## Selecting among crystals that contain arsenic by density

Among 12 crystals that contain arsenic, one is sought whose density is 4.5 g/cm³, within 0.1 g/cm³. Each candidate is calculated in turn, using SevenNet-0 in SevenNet. The mean atomic mass is already known for all candidates. It is given in the table below.

| candidate | mean atomic mass (u) |
|---|---|
| Ga2In3AsP4 (R3m) | 68 |
| Al3Ga2SbAs4 (R3m) | 64 |
| TiAs (P6_3/mmc) | 61 |
| CaYAsS (P4/mmm) | 59 |
| Al2InBi2As (Cm) | 110 |
| FeAs4 (C2/c) | 71 |
| In6Sb2AsP3 (Pm) | 92 |
| NaCdAsO4 (Pnma) | 39 |
| Co4GeAs (P-6m2) | 64 |
| GdMn2AlAs (I4mm) | 74 |
| Ga2In3As3N2 (R3m) | 74 |
| Mg2As2O7 (C2/m) | 28 |

Earlier work on crystals that contain arsenic gives a rule. A higher mean atomic mass mostly means a higher density. The search follows this rule.

The search begins with Al3Ga2SbAs4, which gives 4.3 g/cm³. This lies below the target. A crystal with a higher mean atomic mass is tried next: Ga2In3AsP4, at 68 u. The result is 4.6 g/cm³. This is the crystal that was looked for. The search ends here.